Which of the crystals of space group Pm has the wanted band gap

Which of 10 crystals of space group Pm has a band gap of 0.503 eV, within 0.100 eV? The band gap is calculated for one candidate at a time with mBJ in VASP 6.6.1. All calculations start from structures that had been relaxed with LDA.

The table below gives the known mean atomic mass of every candidate.

```json
[
  {"candidate": "TaVSe5", "mean atomic mass (u)": 90},
  {"candidate": "Zn2AlGa2InO8", "mean atomic mass (u)": 39},
  {"candidate": "Hf3GeSn4N8", "mean atomic mass (u)": 75},
  {"candidate": "Cd8Se3S5", "mean atomic mass (u)": 81},
  {"candidate": "In4SbAs2P", "mean atomic mass (u)": 95},
  {"candidate": "TaVO5", "mean atomic mass (u)": 45},
  {"candidate": "Ge2SiN4", "mean atomic mass (u)": 33},
  {"candidate": "TiSi8SnC10", "mean atomic mass (u)": 26},
  {"candidate": "Mg3Cd5O8", "mean atomic mass (u)": 48},
  {"candidate": "Mg3Zn5O8", "mean atomic mass (u)": 33}
]
```

For crystals of space group Pm, the band gap mostly falls as the mean atomic mass rises. Earlier results show this. The choice of the next candidate follows it. Ge2SiN4 is calculated first. It gives 4.297 eV. Above the target. The search turns to In4SbAs2P, whose mean atomic mass is 95 u, a higher value. Its result is 0.558 eV. The crystal meets the target. No further candidates are needed.